Locating a desired effective hole mass among crystals that contain phosphorus

I searched 10 crystals that contain phosphorus for an effective hole mass of 0.40 mₑ within 0.01 mₑ. The effective hole mass of each candidate was computed individually with vdW-DF-C09 in SIESTA. Earlier calculations give the band gap for every candidate, as shown below.

| candidate | structure | band gap (eV) |
|---|---|---|
| SrZn2P2 | P-3m1 | 0.9 |
| Al6AsP5 | P3m1 | 1.6 |
| YAl3P2N2 | Cm | 0.7 |
| InP | zinc blende | 0.5 |
| Al7As3P4 | R3m | 1.2 |
| AlGa4P5 | R3m | 1.5 |
| Ga6SbAsP4 | C222 | 0.7 |
| InBSbP | R3m | 0.5 |
| YAl3P3N | Cm | 1.1 |
| GaP | wurtzite | 1.3 |

For crystals that contain phosphorus, earlier results indicate that the effective hole mass is mostly larger where the band gap is larger. I chose the candidates accordingly. I began with Ga6SbAsP4, which gave 0.13 mₑ. The value was too low. AlGa4P5 has a larger band gap (1.5 eV) and gave 0.22 mₑ. As the result was below the target, the next candidate needed a larger band gap. Al6AsP5, with 1.6 eV, gave 0.40 mₑ. That places the crystal within the tolerance, and the search among the candidates ended there.